Suppose we need the minimum direct gap of WS2 (R3m) to be 2.060 eV, to within 0.010 eV. At which pressure does that happen? Calculations with GFN1-xTB in tblite can tell us. Before you choose, check which settings are available. The calculations exist only for 0, 1.5, 3 and 4.5 GPa.

Starting at 0 GPa, the result is 2.160 eV. At this point the search has one direction open: the first run used an end setting and its value was too high. So 1.5 GPa is next, and it gives 2.093 eV. Right direction, not far enough. So the next setting is 3 GPa, and the result is 2.038 eV. No setting gives a result within the tolerance. The two neighbours 1.5 GPa and 3 GPa have results on either side of the target of 2.060 eV, and 3 GPa is the closer of them with 2.038 eV. A straight line between the two results would meet the target at about 2.4 GPa.

Here is a summary of all the runs, arranged in the order in which they were performed.

| pressure (GPa) | minimum direct gap (eV) |
|---|---|
| 0 | 2.160 |
| 1.5 | 2.093 |
| 3 | 2.038 |